## GaAs (zinc blende): determination of the share of Ga replaced by Al required for a specified maximum zone-centre vibration frequency

This memo sets out a search for the share of Ga replaced by Al giving GaAs (zinc blende) a maximum zone-centre vibration frequency of 334.6 cm⁻¹ within 2.0 cm⁻¹, using GFN1-xTB calculations in tblite 0.8.0. Runs are limited to 0, 25, 50, 75 and 100 %, and no intermediate settings are available.

A first calculation at 50 % yields 328.4 cm⁻¹.
Too low, and the direction is not yet known, so a second point was taken at 100 %, giving 352.6 cm⁻¹.
With the target bracketed by 50 % and 100 %, the next run was made at 75 %: 339.5 cm⁻¹.
The bracketing settings 50 % and 75 % are neighbours, and neither brings the result within tolerance of the target, which is 334.6 cm⁻¹. Of the two, 75 % is closer, at 339.5 cm⁻¹. A linear fit between them meets the target at approximately 64 %.